The task is to find which of 13 crystals that contain oxygen has a band gap of 2.26 eV, give or take 0.10 eV. Each candidate is calculated in turn with PBE, using Quantum ESPRESSO 7.5. Earlier calculations already provide the formation energy of each candidate, as listed below.

| candidate | structure | formation energy (eV/atom) |
|---|---|---|
| Al3Ga4InO12 | P-3m1 | -2.072 |
| Zn5Cd3O8 | Pm | -1.233 |
| ScNbSn2O6 | Amm2 | -2.274 |
| SnSiO4 | P2 | -2.026 |
| Ba3Mg2HgB3O9F3 | R3 | -2.703 |
| Y3NbO7 | Cmmm | -3.310 |
| VWO4 | Pc | -1.998 |
| ZrTiO4 | Pmmm | -3.135 |
| LiYZr2O6 | Amm2 | -3.092 |
| HfSn3S4O4 | Cmmm | -1.110 |
| SrTiNbSnO6 | F-43m | -2.534 |
| ZnCoO2 | R-3m | -0.890 |
| Ti2TaNbO8 | Immm | -2.821 |

In earlier results for crystals that contain oxygen, the formation energy and the band gap have mostly moved in opposite directions, so that a higher formation energy meant a smaller band gap. The search follows this trend.

The first candidate is ZnCoO2, whose band gap comes out at 0.00 eV. Too low, so we move to a lower formation energy. The choice is ScNbSn2O6, whose formation energy is -2.274 eV/atom, and its result is 2.38 eV. Following a straight line through the latest pair of results gives a formation energy of about -2.204 eV/atom. At -2.072 eV/atom, Al3Ga4InO12 is the closest candidate left, and it gives 2.23 eV. The value now falls within the accepted range around the target, so this is the crystal the search was after.